For Al3InAs3P (Pm), what strain along [001] under uniaxial stress gives a band gap of 1.078 eV within 0.006 eV? Calculations with PBEsol, done in VASP 6.6.1, will tell us. The calculations can only be run at the following settings: -2.4, -1.6, -0.8 and 0 %.

To start, we try 0 %, which gives 1.028 eV. We started at the edge of the range of settings. That result was too low, which left only the settings on one side as candidates. Of these, -1.6 % came next, with a result of 1.092 eV. The target lies between the results at -1.6 % and 0 %, so we next try -0.8 %, which lies between them. It gives 1.062 eV. No available setting gives a result within the tolerance. The neighbouring settings -1.6 % and -0.8 % bracket the target of 1.078 eV, yet both miss it. Of the two, -1.6 % comes closest, at 1.092 eV. Interpolating linearly between them, we would expect the target near -1.23 %.